Target volume per atom for MgZn2O3 (Cm): search over strain along [010] under uniaxial stress

The aim is to find the strain along [010] under uniaxial stress at which MgZn2O3 (Cm) has a volume per atom of 12.28 Å³, to within 0.01 Å³. Calculations use MACE-MPA-0 in MACE 0.3.16. Calculations can be done at -2, -1, 0, +1 and +2 % only, which sets the resolution of the answer.

We start at 0 % and obtain 12.31 Å³.

The current result is too high, and stretching a crystal usually gives it more volume. The search accordingly continues with −1 % and obtains 12.28 Å³.

This is within the tolerance, so the search stops here.